For HfTi3AlN3 (P-3m1), the aim is to locate the strain along [0001] under uniaxial stress at which the uniaxial stress equals 1.209 GPa within 0.100 GPa. The runs below were done with CHGNet 0.3.0 in the chgnet package. Calculations for this entry are available only at -1, -0.5, +0.5 and +1 %.

The search begins at -0.5 %, where the result is -0.621 GPa.
Given that more stretching needs more tensile stress, a result that is too low calls for a move toward +0.5 %. The run there gives 0.570 GPa.
A straight line through the last two runs reaches the target at about +1.04 %. The nearest available setting is +1 %, which gives 1.184 GPa.
The value is close enough to the target of 1.209 GPa, which ends the search after three runs.